The question addressed is which shear strain between [100] and [001] brings the minimum optical phonon frequency of Ba2TiNbO6 (P4/mmm) to 95.9 cm⁻¹, within 0.5 cm⁻¹. Answers are obtained from PBEsol calculations carried out in the unnamed plane-wave code. Within this study, a crystal can be evaluated at 0, +2.25, +4.5 and +6.75 % only.

The search begins at 0 %, where the result is 97.9 cm⁻¹.

The initial calculation was made at an extreme setting and produced a value above the target. This leaves only settings on one side, and the search proceeds to +4.5 %, for which the result is 92.2 cm⁻¹.

According to a linear estimate based on the last two runs, the target should be met at about +1.6 %. At +2.25 %, the nearest setting that can be used, the result is 95.8 cm⁻¹.

The result lies within the tolerance, so the search is concluded.